We sought the biaxial strain in the (0001) plane at which BSbN2 (R3m) had a density of 6.627 g/cm³, within 0.010 g/cm³, and answered the question with PBEsol in the unnamed plane-wave code. Calculations could be performed at -2.4, -1.6, -0.8 and 0 %, and at these settings alone.

Starting at 0 %, the calculation gave 6.330 g/cm³.

The current result was too low. As stretching a crystal usually lowers its density, the setting was moved to -0.8 %, where the value came out at 6.424 g/cm³.

A straight line through the two most recent runs met the target at roughly -2.53 %. Since -2.4 % was the nearest available setting, it was taken next. It gave 6.623 g/cm³.

This result met the target of 6.627 g/cm³ within the tolerance, which ended the search after three runs.